This record addresses the following question: which of 8 crystals that contain platinum has a minimum direct gap of 2.582 eV, within 0.020 eV? The minimum direct gap is calculated for one candidate at a time with PBE0@PBE in GPAW. Before the present calculations, each structure was relaxed with rev-vdW-DF2. The mean atomic mass, known for all candidates, is given in the table below.

\begin{tabular}{lrr}
\hline
candidate & structure & mean atomic mass (u) \\
\hline
PdPtSe4 & P2\_1/c & 102.90 \\
PtSn3Se8 & C2/m & 98.58 \\
PtSnS4 & C2/m & 73.67 \\
PdPtSe2S2 & P-1 & 87.26 \\
PdPtS4 & P2\_1/c & 71.62 \\
HfPtSe2S2 & P3m1 & 99.27 \\
PtI2 & P2\_1/c & 149.63 \\
PtGeO2 & P4mm & 74.93 \\
\hline
\end{tabular}

For crystals that contain platinum, earlier results indicate that mean atomic mass and minimum direct gap mostly move in opposite directions. Candidates with a higher mean atomic mass are therefore expected to have a smaller minimum direct gap. PdPtSe4 is taken first. Its minimum direct gap comes out as 1.940 eV. Since the result is below target, PdPtS4 is chosen for its lower mean atomic mass of 71.62 u. It gives 2.587 eV. This crystal is the one that was sought, and the search ends here.